We need the strain along [100] under uniaxial stress that brings the density of Sc7AlN8 (C2/m) to 4.222 g/cm³, within 0.004 g/cm³. Runs are made with SevenNet-0 in SevenNet. The calculations cover -2.4, -1.2, 0, +1.2 and +2.4 %. No other settings are available.

Run 1 at −2.4 % gives 4.288 g/cm³.
The value so far is too high. Since stretching a crystal usually lowers its density, the next setting is −1.2 %. It gives 4.268 g/cm³.
A straight line through the last two runs reaches the target at about +1.6 %. The nearest available setting is +1.2 %. It gives 4.223 g/cm³.
This falls within the tolerance, and the search is done.